At which biaxial strain in the (111) plane does the mean nearest-neighbour distance of SiSn (zinc blende) reach 2.587 Å, to within 0.001 Å? Calculations with HSE06 in VASP answer this. The available settings are -0.75, 0, +0.75 and +1.5 %, and no others.

At 0 %, the first calculation gives 2.600 Å. -0.75 % is tried next because the value so far is too high and stretching a crystal usually moves its atoms apart. The result is 2.587 Å. That meets the target of 2.587 Å within the tolerance, so no further runs are needed.